The lattice parameter b of MgZn5S6 (Cm) as a function of pressure

The question is at which pressure the lattice parameter b of MgZn5S6 (Cm) reaches 3.78 Å, within 0.01 Å. Calculations with PBE in the unnamed code answer it. Calculations are available only at 0, 2, 4, 6 and 8 GPa, so the answer must be chosen from these settings.

In the first run, at 0 GPa, the value obtained is 3.88 Å. The value so far is too high. Since pressure usually shortens the lattice parameters, the next run uses 2 GPa, which gives 3.84 Å. The change was in the right direction yet fell short, and 4 GPa is tried next, with 3.81 Å as the result. A linear estimate from the last two results puts the target at about 6.0 GPa, so the run is made at 6 GPa, the closest setting available, and gives 3.78 Å. With this result inside the tolerance, the search stops.